**Matching a target entropy at 298 K within crystals that contain zinc**

Aim: find which of 8 crystals that contain zinc has an entropy at 298 K of 30.9 J/(K·mol of atoms), within 0.4 J/(K·mol of atoms). The entropy at 298 K is calculated with PET-OMAD-S in UPET 0.3.1, one candidate at a time. For every candidate, the mean atomic mass is known in advance. It is listed below.

| candidate | mean atomic mass (u) |
|---|---|
| NaZnP (P4/nmm) | 39.8 |
| BaZn2P2 (I4/mmm) | 66.0 |
| Zn3CdSe4 (P-43m) | 78.1 |
| ZnGa2Se4 (I-4) | 74.4 |
| ZrZn (CsCl type) | 78.3 |
| MgZnO2 (Cm) | 30.4 |
| ZnHgSe2 (R3m) | 106.0 |
| Zn4S3O (P-43m) | 46.7 |

Earlier data on crystals that contain zinc: mean atomic mass and entropy at 298 K mostly rise together. So a higher mean atomic mass points to a higher entropy at 298 K. This guides the selection.

The search starts with Zn4S3O. Result: 28.1 J/(K·mol of atoms). The last result is too low, so the search moves to a higher mean atomic mass. ZnGa2Se4 (74.4 u) gives 36.4 J/(K·mol of atoms). Too high. So the next candidate has a lower mean atomic mass. This is BaZn2P2, at 66.0 u. Result: 35.2 J/(K·mol of atoms). Status after three runs: no crystal found. The wanted mean atomic mass lies between 46.7 u and 66.0 u, according to the data and the search rule. No candidate left to try has a mean atomic mass in this window. The closest result came from Zn4S3O (28.1 J/(K·mol of atoms)).